The question is which of 10 crystals that contain selenium reaches a mean nearest-neighbour distance of 2.80 Å, give or take 0.01 Å. Each candidate gets its own PBE+D3(BJ) calculation in VASP.

The table below gives the mean atomic mass for all candidates, known in advance.

```
candidate           mean atomic mass (u)
Re2TeSeS2 (P3m1)                   107.2
Pt2SnSe3S3 (Cm)                     93.6
NbBiSe4 (P2/m)                     103.0
VSnSe2S2 (P2/m)                     65.3
Zr2Sn3Se10 (C2/m)                   88.6
Sn5Se2S8 (P-3m1)                    67.2
ZrSe2 (CdI2 type)                   83.1
Bi2Sb2Te4SeS (Cm)                  128.3
Al8Te3Se3S2 (P3m1)                  56.2
Te5Se (C2)                         119.5
```

So to pick the next candidate, we lean on what earlier results show for crystals that contain selenium: those with a higher mean atomic mass mostly have a larger mean nearest-neighbour distance.

Starting with Sn5Se2S8, the result is 2.61 Å. Too low. Next is Pt2SnSe3S3, whose mean atomic mass is higher at 93.6 u, and it gives 2.45 Å. So Pt2SnSe3S3 took us further from the target, even though mean atomic mass said otherwise. Mean atomic mass is only a rough guide, and the search continues. Since the result is below the target, we pick Bi2Sb2Te4SeS with its higher mean atomic mass of 128.3 u. That gives 2.95 Å. A linear estimate from the last two runs points to a mean atomic mass of around 117.9 u. So next is Te5Se, at 119.5 u, and the result is 2.80 Å. That's within the tolerance of the target, so we have found our crystal.